We searched for the biaxial strain in the (0001) plane that brings the density of ZnSiN2 (R3m) to 4.87 g/cm³ within 0.01 g/cm³, using SevenNet-l3i5+D3(BJ) in SevenNet 0.13.0. Runs are available only at -1.5, -0.75, 0, +0.75 and +1.5 %.

Starting at 0 %, we obtain 4.81 g/cm³. Because stretching a crystal usually lowers its density, a result that is too low points to -0.75 %. That run gives 4.87 g/cm³. The result is within tolerance, which ends the search after two runs.